### Matching a target mean nearest-neighbour distance within a set of crystals of three elements

Here the aim was a mean nearest-neighbour distance of 2.6891 Å, within 0.0300 Å, among 13 crystals of three elements. Each candidate was calculated in turn at the revTPSS level in VASP 6.6.1.

Already known for all candidates, the mean atomic mass is shown below.

\begin{tabular}{lrr}
\hline
candidate & structure & mean atomic mass (u) \\
\hline
HfPtSi & half-Heusler & 133.9 \\
Li2InRh & F-43m & 57.9 \\
CaCdSn2 & P4/mmm & 97.5 \\
Ge2SnPb & R3m & 117.8 \\
LaAlO3 & cubic perovskite & 42.8 \\
CaZn2P2 & P-3m1 & 46.6 \\
ZrPtSi & half-Heusler & 104.8 \\
Ag3AsO4 & P-43n & 57.8 \\
Mg2ZnO3 & P-3m1 & 27.0 \\
Hg2TeSe & P-4m2 & 151.9 \\
TaNbN2 & C2 & 75.5 \\
Hf3TiO8 & P-43m & 59.3 \\
Sc3GaN4 & P-43m & 32.6 \\
\hline
\end{tabular}

The choice of the next candidate was based on earlier results for crystals of three elements, in which a higher mean atomic mass mostly accompanies a larger mean nearest-neighbour distance. With ZrPtSi as the first candidate, the mean nearest-neighbour distance is 2.6326 Å. With the value below the target, we turned to Ge2SnPb, whose mean atomic mass is higher at 117.8 u, giving 2.6845 Å. With this result within the tolerance, the crystal meets the target of 2.6891 Å, and no further candidates were examined.